# A target band gap among crystals of space group Fmm2

Task: find, among 10 crystals of space group Fmm2, a crystal whose band gap is 1.73 eV (tolerance 0.07 eV). Method: LDA, program: CP2K, one candidate per run. From earlier calculations, the mean nearest-neighbour distance of every candidate is known. The values are:

```
candidate    mean nearest-neighbour distance (Å)
BSb                                       2.1136
B8SbN7                                    1.5087
Co2Sn3Pb                                  2.6888
BAs                                       1.9253
AlB3As2P2                                 2.0419
B8PN7                                     1.4741
Na3SbAs2Cl2                               2.7289
Al3GaAs2P2                                2.3787
Si2Ge2Sn3Pb                               2.5274
B8AsN7                                    1.4829
```

For crystals of space group Fmm2, earlier results indicate that the band gap is mostly smaller where the mean nearest-neighbour distance is larger. The choice of candidates follows this trend. Si2Ge2Sn3Pb is calculated first and gives 0.00 eV. Too low, so a smaller mean nearest-neighbour distance is chosen: B8PN7, at 1.4741 Å. Result: 2.00 eV. From the last two results, a straight line places the target near a mean nearest-neighbour distance of 1.6163 Å. Nearest among those left: B8SbN7 (1.5087 Å). Result: 0.81 eV. Too low. Next is a crystal with a smaller mean nearest-neighbour distance, namely B8AsN7 (1.4829 Å), which gives 1.76 eV. This is the crystal that was looked for. The search took four runs.